The question here is at which share of Mo replaced by W the mean nearest-neighbour distance of Mo (bcc) reaches 2.7105 Å, within 0.0010 Å. We answer it with calculations using PBEsol in the unnamed code. Calculations are available only at the following settings: 0, 25, 50, 75 and 100 %.

The search begins with a run at 50 %. The result is 2.7213 Å. This value is too high. With only one run we cannot tell in which direction to move, so we try 100 % next and get 2.7313 Å. Wrong direction. The next run is on the other side, at 25 %, and gives 2.7158 Å. The last step went the right way but not far enough, so the next run is at 0 %, further on. It gives 2.7103 Å. This meets the target within the tolerance. In total the search took four runs. An interpolation between the runs suggests that exactly 2.7105 Å corresponds to about 0.9 %.